Looking through crystals that contain scandium for a target elastic constant C12

You wanted to know which of the 12 crystals that contain scandium has an elastic constant C12 of 187 GPa, within 6 GPa. Since the elastic constant C12 has to be calculated for one candidate at a time, I ran them one after another with MACE-MPA-0 in MACE 0.3.16.

The following table gives the mean nearest-neighbour distance of all the candidates, as found in earlier calculations.

| candidate | mean nearest-neighbour distance (Å) |
|---|---|
| LaScAl2O6 (P-3m1) | 1.945 |
| RbScFeN2 (P-4m2) | 2.296 |
| LaSc3O6 (R3) | 2.110 |
| LaSc3O6 (P3m1) | 2.173 |
| Sc5FeSb3 (P6_3/mcm) | 2.798 |
| ScTaCO (P-6m2) | 2.229 |
| Sc2Ni3S2 (R-3m) | 2.340 |
| Sc3BBi (Pm-3m) | 2.533 |
| La2YSc3O9 (P3m1) | 2.238 |
| ScPtSn2 (P4/mmm) | 3.030 |
| Sc2PtSnO6 (P-6m2) | 2.108 |
| ScPbSe2I (I-4m2) | 2.817 |

The choice was guided by earlier results for crystals that contain scandium, where those with a larger mean nearest-neighbour distance mostly have a lower elastic constant C12. My first choice was Sc2PtSnO6, and its elastic constant C12 turned out to be 249 GPa. Since the result was above the target, I moved to Sc3BBi, with a larger mean nearest-neighbour distance of 2.533 Å, and got 30 GPa. On a straight line through the previous two points the target falls at a mean nearest-neighbour distance of about 2.228 Å. Taking the nearest candidate left, ScTaCO (2.229 Å), gave 184 GPa. That makes this crystal the one being looked for, and the search stops here.